### Which of the crystals that contain aluminium has the wanted effective hole mass

Which of 9 crystals that contain aluminium has an effective hole mass of 0.387 mₑ, within 0.020 mₑ? We answer this by calculating the effective hole mass with LDA in CP2K, one candidate after the other. The geometries used here come from an earlier relaxation with r2SCAN.

The following table gives the band gap for each candidate, as obtained in earlier calculations.

| candidate | structure | band gap (eV) |
|---|---|---|
| AlGa4P5 | R3m | 1.5 |
| Al2BP3 | P3m1 | 0.9 |
| LaAl2BiO6 | P4_2/mcm | 2.6 |
| Al4Cd2S7O | R3m | 0.8 |
| Al2Ga3N5 | I-4m2 | 2.6 |
| AlGa5N6 | R3 | 2.2 |
| Sc2AlN3 | Immm | 0.3 |
| Sc3Zn2AlO8 | R-3m | 3.1 |
| Al5InP6 | C222 | 1.5 |

The search is guided by a trend seen in earlier results for crystals that contain aluminium. Those with a larger band gap mostly also have a larger effective hole mass. First up is Al4Cd2S7O, with a result of 0.774 mₑ. The result is above the target. We move to a crystal with a smaller band gap, Sc2AlN3 at 0.3 eV, and obtain 0.393 mₑ. This crystal therefore meets the target of 0.387 mₑ, and the search is complete after two runs.